We need the biaxial strain in the (100) plane that brings the volume per atom of TiSi (Cmmm) to 14.410 Å³, within 0.020 Å³. Runs are made with r2SCAN in GPAW. The run grid is fixed at 0, +1, +2 and +3 %. Points between these settings cannot be run.

At +2 %, the first calculation gives 14.702 Å³. The last result was too high. The next step follows because stretching a crystal usually gives it more volume. It is +1 %, which gives 14.554 Å³. The last two points, joined by a straight line, hit the target near 0.0 %. Next run: 0 %. Result: 14.407 Å³. This falls within the tolerance, and the search is done.